For Ce3ZrO8 (C2/m), we look for the pressure at which the lattice parameter b equals 3.83 Å within a tolerance of 0.01 Å. The answer is found by running SevenNet-l3i5 calculations in SevenNet 0.13.0 at several settings. Because runs are possible only at 0, 5, 10 and 20 GPa, any setting outside this list lies beyond what the data set can address.

At 5 GPa, the starting point, the calculation yields 3.79 Å. The result up to here was too low. Given that pressure usually shortens the lattice parameters, the appropriate next setting was 0 GPa, and it gave 3.82 Å. This meets the target of 3.83 Å within the tolerance, and the search stopped after two runs in total.